**Finding the pressure that gives PbS (rock salt) a set lattice parameter a**

The task is to set the pressure so that the lattice parameter a of PbS (rock salt) is 5.9371 Å, give or take 0.0050 Å. We use r2SCAN calculations in GPAW 26.7.0. The runs are limited to 0, 1, 2 and 3 GPa.

The first result, at 0 GPa, is 5.9673 Å. The value so far is too high. We know that pressure usually shortens the lattice parameters. So the next run used 2 GPa. It gave 5.9037 Å. The last two runs give a linear estimate of about 0.9 GPa. The nearest available setting is 1 GPa. It gives 5.9343 Å. That is close enough to the target of 5.9371 Å. The search stops here.

Every run from the steps above appears in the table below, with the first run at the top.

```
pressure (GPa),a (Å)
0,5.9673
2,5.9037
1,5.9343
```